Target transverse strain of CaCuP (P6_3/mmc): scan in strain along [0001] under uniaxial stress

For CaCuP (P6_3/mmc), the strain along [0001] under uniaxial stress is varied until the transverse strain is within 0.050 % of 0.260 %. All runs use r2SCAN in the unnamed code. The data set contains runs at -3, -1.5, +1.5 and +3 % and at no other settings.

The first run, at +3 %, gives −0.440 %. Value so far: too low. Physically, a crystal that is stretched in one direction usually shrinks across it. The search therefore moves to −1.5 %, with the result 0.245 %. The result matches 0.260 % within the tolerance. The search ends after two runs.